For MgSnO2 (Imma) I wanted the pressure at which the volume per atom reaches 14.80 Å³, within 0.10 Å³. I searched for it with PET-MAD-S 1.6+D3(BJ) calculations in UPET 0.3.1. Runs can be done at 0, 2, 4 and 8 GPa and at no other setting.

The search began at 8 GPa, with a result of 13.90 Å³.
At this point the result was too low. It is known that pressure lowers the volume per atom, and that told me which side to search on. The next setting was 2 GPa, with a result of 15.39 Å³.
Following a straight line through the last two runs leads to about 4.4 GPa. The nearest available setting, 4 GPa, gave 14.79 Å³.
Since this lies within the tolerance, no further runs were needed. The search took three runs in total.

I collect all the runs from this section in the following table, in the order in which they were made.

```json
[
  {"pressure (GPa)": 8, "volume per atom (Å³)": 13.90},
  {"pressure (GPa)": 2, "volume per atom (Å³)": 15.39},
  {"pressure (GPa)": 4, "volume per atom (Å³)": 14.79}
]
```